Using VASP with PBEsol, the minimum direct gap is calculated for candidates from 13 crystals of space group Cc, one at a time, until one reaches 2.765 eV within 0.100 eV. Earlier calculations give the following values of mean nearest-neighbour distance for the candidates.

```
candidate	mean nearest-neighbour distance (Å)
SiSe2	2.293
GaInS3	2.288
Na4SnO3	2.173
SrGa2O4	1.926
LiAsSe2	2.470
Al2GaP3	2.362
Ag2GeS3	2.302
In2S3	2.457
Au2GeS3	2.274
Cu2GeS3	2.239
Zn4SiS6	2.237
Li2GeS3	2.256
ScBiO3	2.106
```

Earlier results for crystals of space group Cc show that those with a larger mean nearest-neighbour distance mostly have a smaller minimum direct gap, and this guides the choice of candidates.

1. Starting with In2S3 gives a minimum direct gap of 1.550 eV.
2. Since the result is below the target, Au2GeS3 is chosen next for its smaller mean nearest-neighbour distance of 2.274 Å. Its result is 0.342 eV.
3. Au2GeS3 does not follow the expected trend: its result is further from the target. The mean nearest-neighbour distance alone is therefore not a reliable guide, and the search carries on. With the value below the target, a candidate with a smaller mean nearest-neighbour distance is needed, and SrGa2O4 (1.926 Å) gives 2.925 eV.
4. This is too high, so a crystal with a larger mean nearest-neighbour distance comes next: ScBiO3, whose mean nearest-neighbour distance is 2.106 Å. It gives 2.743 eV.

This is the crystal that was sought, and the search ends here.